Calculations with r2SCAN in VASP 6.6.1 were used to find the strain along [0001] under uniaxial stress that brought the mean nearest-neighbour distance of LaLuCO (R3m) to 2.4643 Å, within 0.0007 Å. Only the settings -3, -1.5, 0, +1.5 and +3 % were available for runs.

The series began at -1.5 %, with a result of 2.4704 Å.

Since the value was too high and one run gave no direction, the next run was placed at -3 %. Result: 2.4741 Å.

Fitting a straight line to the last two runs gave about +1.0 %. The closest setting on hand, +1.5 %, was run next and gave 2.4640 Å.

That met the target within the tolerance. The search was closed after three runs.